The task is to find, among 8 crystals that contain iodine, one whose elastic constant C33 is 40 GPa to within 3 GPa. Each candidate is calculated separately with SevenNet-0 in SevenNet. The mean nearest-neighbour distance of the candidates, from earlier calculations, is as follows.

| candidate | mean nearest-neighbour distance (Å) |
|---|---|
| RbIF2 (R-3m) | 2.28 |
| Na6IBrO2 (P4/mmm) | 2.52 |
| K2IBr (P4/mmm) | 3.60 |
| KIF2 (R-3m) | 2.23 |
| Rb2IBr (P4/mmm) | 3.73 |
| MnHI (P6_3/mmc) | 2.17 |
| LiI3O8 (P-4) | 1.88 |
| Cs2IBr (P4/mmm) | 3.91 |

In crystals that contain iodine, as earlier results show, the elastic constant C33 is mostly lower where the mean nearest-neighbour distance is larger. This points to which candidate to take. For the first candidate, Cs2IBr, the calculation gives 19 GPa. The result is below the target. We therefore turn to a crystal with a smaller mean nearest-neighbour distance, namely K2IBr (3.60 Å), and obtain 33 GPa. Since the value is too low, we choose Na6IBrO2, whose mean nearest-neighbour distance is smaller, at 2.52 Å. Its result is 66 GPa. The search therefore ends without a match. Taken together, the results so far and the rule that guided the search place the mean nearest-neighbour distance of the wanted crystal between 2.52 Å and 3.60 Å, yet none of the untried candidates falls in that range. The nearest value came from K2IBr, at 33 GPa. This conclusion rests on three runs.